Calculations with PBE+D3(BJ) in GPAW 26.7.0 are used to determine the biaxial strain in the (0001) plane at which the in-plane stress of ZrWS4 (P-6m2) equals -5.11 GPa, within a tolerance of 0.50 GPa. Only the settings -2, -1, +1 and +2 % can be used in the calculations.

A first calculation is made at +1 %. The result is 2.21 GPa.
The value obtained so far is too high. Since more stretching needs more tensile stress, the next run uses -1 %, which gives -2.55 GPa.
From the last two runs, a linear estimate gives about -2.1 %. The next run is made at -2 %, the setting closest to it, with the result -5.18 GPa.
This result lies within the tolerance of the target, and the search ends here.